The goal is a volume per atom of 11.49 Å³ for MnNiP (P-62m), with a tolerance of 0.02 Å³. We vary the biaxial strain in the (0001) plane and calculate each case with PET-OMat-S in UPET 0.3.1. Runs can only be made at -1.6, -0.8, 0, +0.8 and +1.6 %.

At +0.8 %, the starting point, the value comes out as 11.42 Å³. Here the result is too low. Since stretching a crystal usually gives it more volume, we can tell where to look rather than guess. The next run uses +1.6 %, and it yields 11.53 Å³. We have now tried +0.8 % and +1.6 %, which sit next to each other among the settings. Their results lie on either side of 11.49 Å³, but neither is close enough. The best we can report is +1.6 %, with 11.53 Å³. A straight line between the two points meets the target at roughly +1.31 %.